## Identifying a crystal among crystals that contain silicon with a required density

The aim is to find, among 10 crystals that contain silicon, a crystal whose density is 4.776 g/cm³ to within 0.200 g/cm³. Candidates are calculated one after another using PBE in VASP 6.6.1.

For all candidates, the mean atomic mass is available in advance, as follows.

| candidate | mean atomic mass (u) |
|---|---|
| In2SiH2 (P-1) | 52 |
| Si3O (Cu3Au type) | 25 |
| Ta3Si2 (R-3m) | 120 |
| Si4Cl (P-43m) | 30 |
| Y2Si3O (P-4m2) | 46 |
| Ti3Si2 (P6_3/m) | 40 |
| Si2I (P4/nmm) | 61 |
| LiSi2 (C2/m) | 21 |
| ZrSi2 (Fddd) | 49 |
| TaSi3 (Fm-3m) | 66 |

The selection is guided by a trend seen in earlier results for crystals that contain silicon: those with a higher mean atomic mass tend to have a higher density.

In2SiH2 is calculated first. Its density is 5.018 g/cm³. The result is too high, so a crystal with a lower mean atomic mass is taken next: ZrSi2, with a mean atomic mass of 49 u. It gives 4.897 g/cm³. This crystal therefore meets the requirement, and the search concludes after two runs.